The question is at which biaxial strain in the (111) plane the mean nearest-neighbour distance of Sr3SbN (Pm-3m) reaches 2.775 Å, to within 0.001 Å. Calculations with SIESTA at the LDA level are used to answer it. Calculations are, however, available only at 0, +0.8, +1.6 and +2.4 %, so the answer must be drawn from these settings alone.

At 0 %, the calculation yields 2.750 Å. Because stretching a crystal usually moves its atoms apart, a value that is too low indicates which side of the range to explore. The next run, at +0.8 %, yields 2.758 Å. Drawing a straight line through the two most recent results, one expects the target at roughly +2.50 %. At +2.4 %, the nearest available setting, the value is 2.775 Å. The result lies within the tolerance, so no further runs are needed.